At which biaxial strain in the (0001) plane does MgGeN2 (P3m1) have a density of 4.345 g/cm³? Tolerance 0.005 g/cm³. Runs use PBEsol in GPAW 26.7.0. The available settings are -0.5, 0, +0.5 and +1 %. Nothing in between can be run.

Run 1, at 0 %, gives 4.311 g/cm³.

The result is too low. From physics, stretching a crystal usually lowers its density. So the search goes to −0.5 %. It gives 4.344 g/cm³. The result is within the tolerance. The search is finished after two runs.